To identify which of 9 crystals that contain nitrogen reaches an effective electron mass of 0.50 mₑ within 0.01 mₑ, the effective electron mass is calculated candidate by candidate with PBE as implemented in CP2K 2026.2.

Values of the band gap are available from earlier calculations for all candidates and are collected in the table below.

```
candidate  structure  band gap (eV)
ScGa6InN8       R-3m          0.527
Al2BN3        P6_3mc          4.397
CaMg2AsN        C2/m          0.607
MgGeC2N4        C2/m          1.038
Ti5SiN8          I-4          1.095
YAlIn2N4       I-42m          1.115
SnCN2           R-3m          0.571
Sc3AlN4        P-43m          2.437
GeSn2N4           Pm          0.321
```

Earlier results for crystals that contain nitrogen show that those with a larger band gap mostly have a larger effective electron mass. This trend was used to guide the choice of candidates. The search is begun with CaMg2AsN, giving 0.16 mₑ. The value is too low, and Sc3AlN4, having a larger band gap of 2.437 eV, is therefore examined. It gives 0.46 mₑ. This result is too low, so a crystal with a larger band gap is taken next: Al2BN3, with a band gap of 4.397 eV. It gives 0.50 mₑ. The target of 0.50 mₑ is reached within the tolerance, and the search was completed after three runs with this crystal.